The aim here is to find the biaxial strain in the (0001) plane at which YGaN2 (P3m1) has a strain normal to the plane of 1.238 %, within 0.300 %, using PBE calculations in CP2K. The permitted settings are fixed at -2.4, -1.2, +1.2 and +2.4 %, and no other values can be requested.

The first run, at +1.2 %, gives -1.405 %.

At this point the result is too low. It is known that a crystal that is stretched in a plane usually gets thinner across it, so the search moves to -1.2 %, obtaining 1.244 %.

With this value inside the tolerance, the workflow finishes.

By interpolation, the setting giving exactly 1.238 % is about -1.19 %.